# The density of SrTe (rock salt) as a function of strain along [001] under uniaxial stress

At what strain along [001] under uniaxial stress would the density of SrTe (rock salt) reach 4.79 g/cm³, within 0.01 g/cm³? Calculations with rSCAN in GPAW 26.7.0 were used to find out. Only a fixed set of settings was available for the simulations: -2.4, -1.2, 0, +1.2 and +2.4 %.

A first calculation at 0 % yielded 4.74 g/cm³.
The value so far was too low. Since stretching a crystal usually lowers its density, the next run used −2.4 %, which gave 4.83 g/cm³.
The last two runs, joined by a straight line, pointed to roughly −1.3 %. At −1.2 %, the closest setting on offer, the result was 4.78 g/cm³.
With that, the target of 4.79 g/cm³ was met, and the search stopped.

For reference, the runs appear below in the sequence in which they were performed.

```json
[
  {"strain (%)": 0, "density (g/cm³)": 4.74},
  {"strain (%)": -2.4, "density (g/cm³)": 4.83},
  {"strain (%)": -1.2, "density (g/cm³)": 4.78}
]
```